We want a crystal with a formation energy of -0.123 eV/atom, give or take 0.020 eV/atom, from a set of 9 crystals that contain indium. Each candidate gets its own r2SCAN calculation in VASP. Earlier calculations give the mean nearest-neighbour distance for each candidate:

```
candidate       structure  mean nearest-neighbour distance (Å)
AlGa2In2SbAs4          Cm                                 2.51
ZnAlInTe2S2            C2                                 2.42
InTe            NiAs type                                 3.13
In3Sb2P              P3m1                                 2.70
AlInSe3               R-3                                 2.57
In2O3              P2_1/m                                 2.16
InAu3          Cu3Au type                                 2.96
AlInB2N4             P3m1                                 1.67
GaIn3As2P2           Pmm2                                 2.50
```

Earlier results for crystals that contain indium show that those with a larger mean nearest-neighbour distance mostly have a higher formation energy. We use this to choose the next candidate.

Candidate one is ZnAlInTe2S2, which gives -0.746 eV/atom.

The last result sits below the target. Next comes InAu3, with its larger mean nearest-neighbour distance of 2.96 Å, and it gives -0.116 eV/atom.

This is the crystal we were looking for, so the search stops here.